This part of the work searches over strain along [001] under uniaxial stress for Nb2O5 (C2/m) until its minimum direct gap matches 2.852 eV to within 0.008 eV, using vdW-DF3-opt1 calculations in Quantum ESPRESSO. The available settings are -1.2, 0, +1.2 and +2.4 %, and nothing in between can be run.

First up is the run at +1.2 %, which gives 2.906 eV.

Since the value is too high and one run can't show the direction, we checked 0 % as well, which gives 2.853 eV.

That result falls inside the tolerance, which completes the search.